For SrS (rock salt), the thickness of a film with (110) faces is varied until the calculated electron affinity equals 1.642 eV within 0.003 eV. All runs use SCAN in VASP. The crystal structures used here had previously been relaxed with r2SCAN. Only the following settings can be evaluated: 4.2, 8.5, 12.7 and 16.9 Å.

A first calculation at 16.9 Å yields 1.804 eV.

The opening run was placed at the end of the range and returned a value above the target. This leaves candidate settings on one side only. The run at 12.7 Å follows and yields 1.730 eV.

The last step went in the right direction but not far enough. The next run, at 4.2 Å, gives 1.636 eV.

As the runs at 4.2 Å and 12.7 Å bracket the target, 8.5 Å is tried next. It gives 1.643 eV.

The result agrees with the target of 1.642 eV within the tolerance, so no further runs are needed.

The table below lists each run described above, in the order performed.

| thickness (Å) | electron affinity (eV) |
|---|---|
| 16.9 | 1.804 |
| 12.7 | 1.730 |
| 4.2 | 1.636 |
| 8.5 | 1.643 |